This search looks for the pressure that gives GaInN2 (P3m1) a minimum direct gap of 1.178 eV. The tolerance is 0.010 eV. Each run uses G0W0@LDA in ABINIT 10.8.3. The crystal structures were relaxed beforehand with PBEsol. The search is limited to 0, 3, 6 and 9 GPa. Runs cannot be made at any other setting.

The search starts at 3 GPa. The result is 1.102 eV. That is too low. The direction is not yet known. A second run goes at 0 GPa. It gives 1.014 eV. The last two runs suggest, on a straight line, a setting of about 5.6 GPa. The nearest available one is 6 GPa. At 6 GPa, the value is 1.184 eV. The result meets the target of 1.178 eV within the tolerance. The search stops after three runs.